Setting the minimum direct gap of AlN (rock salt) through the choice of biaxial strain in the (001) plane

Question: at which biaxial strain in the (001) plane does the minimum direct gap of AlN (rock salt) reach 5.493 eV, within 0.010 eV? We answer it with calculations using PBE in Elk 10.4.9. The available settings are -3, -2, -1 and 0 %. There are no runs at any other setting.

The first run is at 0 % and gives 5.417 eV. Too low at an extreme setting means the search can only move one way. The next run uses −2 % and returns 5.568 eV.

A straight line through the last two runs reaches the target at about −1.0 %. The nearest available setting is −1 %, which gives 5.497 eV. That is close enough to 5.493 eV, within the tolerance, so the search ends after three runs.